For ZnTe (zinc blende), the thickness of a film with (110) faces was sought at which the ionisation energy equals 5.59 eV, within 0.01 eV. The answer was obtained from HSE06 calculations in VASP. Before these calculations, the structures were relaxed with LDA. The answer has to be looked for among 4.2, 6.4, 8.5 and 10.6 Å, since runs are possible at these settings only.

A first run was made at 8.5 Å and gave 5.62 eV. Too high a value was obtained, and one run does not show which way to go. A second run at 10.6 Å gave 5.59 eV. That meets the target: at 10.6 Å, a value of 5.59 eV was obtained, after two runs in total.